The search concerned 12 single layers. A work function of 4.93 eV, with a tolerance of 0.04 eV, was to be found, and the candidates were calculated one at a time at the PBE+D3(BJ) level with the unnamed code.

Values of mean nearest-neighbour distance from earlier calculations are collected below for all candidates.

| candidate | mean nearest-neighbour distance (Å) |
|---|---|
| TiVSnS6 | 2.40 |
| VWS4 | 2.36 |
| ZrTiTe4 | 2.80 |
| NbWS4 | 2.42 |
| NbWTe4 | 2.74 |
| TaWS4 | 2.43 |
| TiSnSe3S | 2.54 |
| NbSe2 | 2.60 |
| Cr2MoS6 | 2.28 |
| TaSnSe4 | 2.62 |
| VBrO | 2.13 |
| NbMoSe4 | 2.55 |

For single layers, it was found earlier that the work function is mostly smaller where the mean nearest-neighbour distance is larger. This trend is used in selecting candidates.

The first candidate was TiVSnS6, for which a work function of 5.88 eV was obtained. A result above the target was obtained, so ZrTiTe4 was selected, having a larger mean nearest-neighbour distance of 2.80 Å. The calculation gave 4.84 eV. A linear estimate from the last two results indicated a mean nearest-neighbour distance of about 2.77 Å. The nearest remaining candidate, NbWTe4 (2.74 Å), yielded 4.89 eV. The target of 4.93 eV is thus met within the tolerance, and the search is concluded after three runs.